Which strain along [001] under uniaxial stress brings the uniaxial stress of TaNbO5 (Pm) to -0.8 GPa? We accept anything within 0.2 GPa. To find out, we run LDA in VASP 6.6.1. The catch is that runs exist for -2, -1, +1 and +2 % and for nothing in between.

The first run is at -2 %. It gives -1.9 GPa. Right now we are too low. From physics, more stretching needs more tensile stress. So the next run should use +1 %. That run gives 1.2 GPa. The last two runs define a straight line. That line reaches the target around -0.9 %. So we go to -1 %, which gives -0.8 GPa. That result falls inside the tolerance. The search ends here, with three runs in total.

The table below lists every run described so far. They appear in the order in which they were done.

```
strain (%)	uniaxial stress (GPa)
-2	-1.9
1	1.2
-1	-0.8
```